Determination of the pressure required for a target lattice parameter a in HfTiSi4 (F222)

Calculations at the PBE level with GPAW were used to find the pressure for which the lattice parameter a of HfTiSi4 (F222) equals 4.8633 Å to within 0.0040 Å. The search is limited to the values 0, 2.5, 5 and 7.5 GPa, at which calculations can be performed.

At 0 GPa, a value of 4.9431 Å was obtained. The value obtained so far was too high. Since pressure usually shortens the lattice parameters, the search moved to 5 GPa, which gave 4.8863 Å. The target is reached at about 7.0 GPa according to a straight line through the last two results. At 7.5 GPa, the closest available setting, 4.8611 Å was found. The target of 4.8633 Å is thus met within the tolerance, and the search was concluded after three runs.

A complete list of the runs, given in the order of execution, is provided in the table below.

<table>
<tr><th>pressure (GPa)</th><th>a (Å)</th></tr>
<tr><td>0</td><td>4.9431</td></tr>
<tr><td>5</td><td>4.8863</td></tr>
<tr><td>7.5</td><td>4.8611</td></tr>
</table>